The question is at which strain along [1-100] under uniaxial stress the volume per atom of ZrTi2CN2 (P3m1) reaches 10.54 Å³, within 0.01 Å³. We answer it with r2SCAN calculations in VASP 6.6.1. Runs exist for -2, -1, 0, +1 and +2 %. Those are the only settings we can pick from.

Starting at 0 %, the result is 10.66 Å³. The current value is too high. It is known that stretching a crystal usually gives it more volume. Following that, the next setting is -2 %, with a result of 10.54 Å³. That meets the target of 10.54 Å³ within the tolerance. The search took two runs in total.